Finding the shear strain between [001] and [110] that gives SiC (zinc blende) a wanted mean nearest-neighbour distance

At which shear strain between [001] and [110] does the mean nearest-neighbour distance of SiC (zinc blende) reach 1.8666 Å, within 0.0010 Å? To answer this, calculations with LDA in Quantum ESPRESSO are run at several settings. For this question we are restricted to runs at 0, +1.5, +3 and +4.5 %.

A first calculation at +3 % returns 1.8592 Å. Because the value falls short of the target and one point alone does not reveal the trend, we add a run at 0 %, which yields 1.8744 Å. Drawing a straight line through the two latest results, we expect the target near +1.5 %. We therefore run at +1.5 %, the closest setting available, and obtain 1.8667 Å. This lies within the tolerance of the target, so the search ends here.